The aim here is to find at which pressure the mean nearest-neighbour distance of Y2Al3BN6 (Cm) comes to 1.820 Å, within 0.001 Å. I answer this with PET-OMat-S+D3(BJ) calculations in UPET. Calculations can be carried out only at the following settings: 0, 1.5, 3, 4.5 and 6 GPa.

I started the search at 0 GPa, which gave 1.829 Å. The value obtained so far was too high. Since pressure usually brings the atoms closer together, I chose 1.5 GPa as the next setting, which gave 1.825 Å.

A straight line through the last two runs reaches the target at about 3.4 GPa. The nearest available setting is 3 GPa, which gave 1.820 Å. The result agrees with the target within the tolerance, and the search was complete after three runs.

All runs described above are collected below in the order in which they were made.

\begin{tabular}{lr}
\hline
pressure (GPa) & mean nearest-neighbour distance (Å) \\
\hline
0 & 1.829 \\
1.5 & 1.825 \\
3 & 1.820 \\
\hline
\end{tabular}